We looked for a crystal among 11 crystals that contain tungsten whose density is 7.0 g/cm³, with a tolerance of 0.4 g/cm³. Each candidate was calculated in turn with MACE-MPA-0 in MACE 0.3.16. Here is the mean atomic mass of each candidate, which is known before the search starts.

```json
[
  {"candidate": "TiAl2W3C2", "structure": "P3m1", "mean atomic mass (u)": 84.67},
  {"candidate": "VW2Si6", "structure": "Immm", "mean atomic mass (u)": 65.24},
  {"candidate": "TiCo2W", "structure": "P4/mmm", "mean atomic mass (u)": 87.39},
  {"candidate": "CoW5", "structure": "Cmmm", "mean atomic mass (u)": 163.02},
  {"candidate": "Ta2WSi6", "structure": "C222", "mean atomic mass (u)": 79.36},
  {"candidate": "Ta5WN6", "structure": "C2/m", "mean atomic mass (u)": 97.72},
  {"candidate": "Au3Pt3W2", "structure": "P4mm", "mean atomic mass (u)": 192.98},
  {"candidate": "ReWO6", "structure": "Pmma", "mean atomic mass (u)": 58.26},
  {"candidate": "TiAl2RuW", "structure": "I4mm", "mean atomic mass (u)": 77.35},
  {"candidate": "TiW", "structure": "CsCl type", "mean atomic mass (u)": 115.85},
  {"candidate": "Ir2RuWO8", "structure": "Pmmm", "mean atomic mass (u)": 66.45}
]
```

Among crystals that contain tungsten, earlier results show that a higher density is mostly found where the mean atomic mass is higher. This guided our choice. The first candidate is Au3Pt3W2, and its density comes out as 19.1 g/cm³. The value is above the target, so we picked VW2Si6, which has a lower mean atomic mass (65.24 u). Its result is 8.1 g/cm³. The result is too high. ReWO6, with a mean atomic mass of 58.26 u, is a candidate with a lower mean atomic mass, and it gives 6.9 g/cm³. This matches 7.0 g/cm³ within the tolerance, so the search is over.